# Locating a required maximum zone-centre phonon frequency without LO shift among crystals that contain magnesium

Target: a maximum zone-centre phonon frequency without LO shift of 494.0 cm⁻¹ ± 20.0 cm⁻¹. Candidates: 10 crystals that contain magnesium. Method: SevenNet-l3i5, SevenNet, one candidate per run. Below is the known mean atomic mass of every candidate.

| candidate | mean atomic mass (u) |
|---|---|
| MgGaN (P4/nmm) | 36.0 |
| CaMg2N2 (P-3m1) | 23.3 |
| Mg2HfGeO6 (R3) | 39.6 |
| MgHg4Te4Se (I-4) | 141.6 |
| MgZn2CuO4 (P3m1) | 35.3 |
| Mg3ZnSi2O8 (Pmc2_1) | 23.0 |
| MgGa2O4 (I4/mmm) | 32.5 |
| MgIrP2 (R3m) | 69.6 |
| Mg3Mn2Cd3O8 (Pmm2) | 40.5 |
| Mg2Sn3O5 (C2/m) | 48.5 |

Among crystals that contain magnesium, earlier calculations indicate that a higher mean atomic mass usually goes with a lower maximum zone-centre phonon frequency without LO shift, and the search is guided accordingly.

1. The calculation of MgZn2CuO4, as first candidate, yields 528.1 cm⁻¹.
2. This is too high, so a crystal with a higher mean atomic mass is taken next: Mg3Mn2Cd3O8, with 40.5 u. It gives 499.8 cm⁻¹.

This crystal is therefore the one sought, and no further candidates are examined.